## Tuning the density of CoRuSi4 (P4/mmm) by pressure

At what pressure is the density of CoRuSi4 (P4/mmm) equal to 5.86 g/cm³, within 0.02 g/cm³? PBEsol calculations in VASP give the answer. Runs are possible only at the following settings: 0, 4, 8, 12 and 16 GPa.

First run: 0 GPa, result 5.55 g/cm³. 8 GPa comes next, because pressure raises the density and the value so far is too low. It gives 5.77 g/cm³. The last two results, joined by a straight line, hit the target at about 11.3 GPa. A run at 12 GPa, the nearest setting, gives 5.86 g/cm³. This is within the tolerance of the target, so the search ends.